I went looking among 12 crystals of space group P3m1 for one with a minimum optical phonon frequency of 78 cm⁻¹ (tolerance 6 cm⁻¹), running the unnamed code with r2SCAN on one candidate after another.

Here is the volume per atom for each candidate, taken from earlier calculations:

\begin{tabular}{lr}
\hline
candidate & volume per atom (Å³) \\
\hline
Al3Ga2InAs6 & 23.728 \\
MgGeN2 & 11.925 \\
Zn4Hg2Te3Se3 & 27.776 \\
Al2In4As5P & 26.078 \\
Ga2BiN3 & 13.961 \\
MgCd2Se3 & 27.981 \\
HfWN & 13.580 \\
Hg3TeSeS & 30.226 \\
Al2SbP & 24.722 \\
Sc2GaInN4 & 13.914 \\
ZrNbSi & 19.488 \\
Ga2PN & 15.600 \\
\hline
\end{tabular}

For crystals of space group P3m1, previous results suggest that a larger volume per atom tends to mean a lower minimum optical phonon frequency, and I picked candidates accordingly. For MgGeN2, my first calculation, I got 166 cm⁻¹. The result exceeded the target, and a candidate with a larger volume per atom was chosen, Al2SbP at 24.722 Å³. This gave 76 cm⁻¹. That makes this the crystal I was after, matching 78 cm⁻¹ closely enough.